**A search among crystals of space group I4/mmm for a target mean nearest-neighbour distance**

Which of 10 crystals of space group I4/mmm has a mean nearest-neighbour distance of 3.202 Å, within a tolerance of 0.050 Å? To answer this, the mean nearest-neighbour distance of individual candidates is calculated in turn with PET-OMat-S in UPET 0.3.1. The table below gives the mean atomic mass of the candidates, known before the search begins.

```
candidate  mean atomic mass (u)
Nb7Ru                      93.9
SrAg2Ge2                   89.7
NbAl3                      43.5
Ca2Bi                      96.4
LiAg2BN2                   43.6
ZrIn8                     112.2
CeNi2B2C                   48.5
TaNb4N5                    62.3
Zr2TiN3                    45.4
Cu2Pb                     111.4
```

The choice of candidates draws on earlier results for crystals of space group I4/mmm, which indicate that a higher mean atomic mass mostly goes together with a larger mean nearest-neighbour distance.

Starting with Cu2Pb, the calculated mean nearest-neighbour distance is 2.673 Å.

This value is too low, so a crystal with a higher mean atomic mass is considered next: ZrIn8, whose mean atomic mass is 112.2 u. It gives 3.206 Å.

As this value is within the tolerance of the target, the search is concluded, and this crystal is the one sought.